# A search over the pressure for a target lattice parameter c of CdTe (wurtzite)

For CdTe (wurtzite), I determine with vdW-DF-cx calculations in SIESTA the pressure at which the lattice parameter c comes to 7.4377 Å within 0.0050 Å. Only the settings 0, 0.5, 1, 1.5 and 2 GPa could be computed, so the answer has to be chosen from among them.

I begin at 2 GPa, where I find 7.3901 Å. At this point my result was too low. It is known that pressure usually shortens the lattice parameters, so the next setting I chose was 1.5 GPa, and it yielded 7.4145 Å.

Following a straight line through the last two runs, the target should lie near 1.02 GPa. The nearest available setting, 1 GPa, gives 7.4411 Å. With 7.4411 Å at 1 GPa, the target of 7.4377 Å is reached after three runs.